### Selecting among crystals that contain nitrogen by volume per atom

We search 16 crystals that contain nitrogen for a volume per atom of 10.55 Å³, allowing 0.30 Å³. One candidate at a time is calculated with PW91 in GPAW. Each candidate comes with its mean atomic mass, which is already known:

\begin{tabular}{lrr}
\hline
candidate & structure & mean atomic mass (u) \\
\hline
Al3As2N & I-4m2 & 40.80 \\
BN & wurtzite & 12.41 \\
ScGaN2 & P3m1 & 35.67 \\
GaInN2 & P3m1 & 53.14 \\
InAlN2 & P4/mmm & 42.45 \\
MoN2 & P6\_3/mmc & 41.32 \\
ZrHfCN & P3m1 & 73.93 \\
LiZnN & half-Heusler & 28.78 \\
Si3N4 & P6\_3/m & 20.04 \\
InN & wurtzite & 64.41 \\
ScInN2 & R-3m & 46.95 \\
MgSiN2 & I-42d & 20.10 \\
ZrHfN2 & P-6m2 & 74.43 \\
GaN & rock salt & 41.87 \\
In2AsN & P-4m2 & 79.64 \\
ZrN & rock salt & 52.62 \\
\hline
\end{tabular}

For crystals that contain nitrogen, earlier results link mean atomic mass and volume per atom: where the mean atomic mass is higher, the volume per atom is mostly larger. This trend guides the choice.

Starting with ScGaN2, the volume per atom comes out as 13.27 Å³. Too high, so we move to a lower mean atomic mass. For Si3N4, with 20.04 u, the result is 10.70 Å³. The match is within the tolerance, so the search over crystals is complete.